Tuning the volume per atom of GaAs (zinc blende) through the biaxial strain in the (110) plane

Calculations with GFN1-xTB in tblite locate the biaxial strain in the (110) plane at which the volume per atom of GaAs (zinc blende) comes to 24.39 Å³, accepting a deviation of 0.05 Å³. We compute this quantity only at -1, 0, +1 and +2 %.

At 0 %, the calculation yields 24.09 Å³. So far the value is too low. The known trend that stretching a crystal usually gives it more volume points toward +2 %, and the run there produces 24.75 Å³. A linear estimate from the last two runs puts the target near +0.9 %, so we run at +1 %, the closest available setting, and obtain 24.41 Å³. With this value inside the tolerance around the target of 24.39 Å³, the search concludes.

The runs appear below in the sequence in which we performed them.

| strain (%) | volume per atom (Å³) |
|---|---|
| 0 | 24.09 |
| 2 | 24.75 |
| 1 | 24.41 |